## Tuning the minimum direct gap of AlGaIn2O6 (Cm) through the strain along [010] under uniaxial stress

To find the strain along [010] under uniaxial stress at which AlGaIn2O6 (Cm) attains a minimum direct gap of 3.302 eV, within 0.005 eV, we performed a series of HSE06@PBE calculations with GPAW. Prior to these calculations, the crystal structures were relaxed with PBE. Since runs are possible only at -0.8, 0, +0.8 and +1.6 %, the answer is restricted to these values.

Starting at 0 %, we obtain 3.276 eV. Being too low, this result called for a second run to establish the direction of change. At -0.8 %, we obtain 3.305 eV. This value lies within the tolerance, so the search was complete after two runs.